The aim is to find the biaxial strain in the (0001) plane at which YRu3SiSn (P-6m2) has a volume per atom of 18.617 Å³, to within 0.040 Å³. Each run uses PBE in VASP. Calculations are available only at 0, +1.2, +2.4 and +3.6 %.

The first run, at 0 %, gives 18.090 Å³.

It is established that stretching a crystal usually gives it more volume. With the value so far too low, the search continues at +1.2 %. The result is 18.356 Å³.

The last two runs, joined by a straight line, meet the target near +2.4 %. Of the available settings, +2.4 % is closest. It gives 18.605 Å³.

With the target at 18.617 Å³, the result falls within the tolerance. The search therefore stops.